Finding the pressure that gives Ta3WC4 (R-3m) the wanted lattice parameter c

I looked for the pressure that brings the lattice parameter c of Ta3WC4 (R-3m) to 30.0632 Å, within 0.0300 Å, using PBEsol in Quantum ESPRESSO 7.5. Only 0, 5, 10 and 20 GPa are available as settings for the runs, so intermediate values can't be checked directly.

I started at 0 GPa and got 30.5528 Å.

As the value is too high and pressure usually shortens the lattice parameters, the search shifts to 5 GPa. That run gave 30.4123 Å.

The linear estimate from the last two runs is about 17.4 GPa. I used the nearest available setting, 20 GPa, and got 30.0480 Å.

That's within the tolerance, so the search is done.